Selecting a crystal from the crystals of space group P2/m by its shear modulus

Calculations with VASP 6.6.1 at the PBE+D3(BJ) level were carried out candidate by candidate to find which of 10 crystals of space group P2/m has a shear modulus of 6.19 GPa within 0.80 GPa.

The following table collects the volumes per atom of the candidates, which are known from earlier calculations.

| candidate | volume per atom (Å³) |
|---|---|
| Hf2PtSnS8 | 21.0 |
| MgZnH4O4 | 8.0 |
| CaMgCl4 | 24.8 |
| GeSeS | 20.8 |
| SnPb3I8 | 41.8 |
| Bi4Se3S3 | 26.9 |
| ZrHf2TiS8 | 20.7 |
| SnSeS | 24.1 |
| MgZnI4 | 32.4 |
| ZrSeS | 23.1 |

Since earlier results for crystals of space group P2/m show that a larger volume per atom mostly goes with a lower shear modulus, the candidates are chosen with this in mind. Calculated first, ZrSeS has a shear modulus of 26.90 GPa. The value lies above the target, and the next candidate, MgZnI4, has a larger volume per atom of 32.4 Å³. It yields 10.45 GPa. With the result above the target, we turned to SnPb3I8, whose volume per atom of 41.8 Å³ is larger, and found 6.42 GPa. As this value agrees with 6.19 GPa within the tolerance, this is the crystal sought, and the search ends here.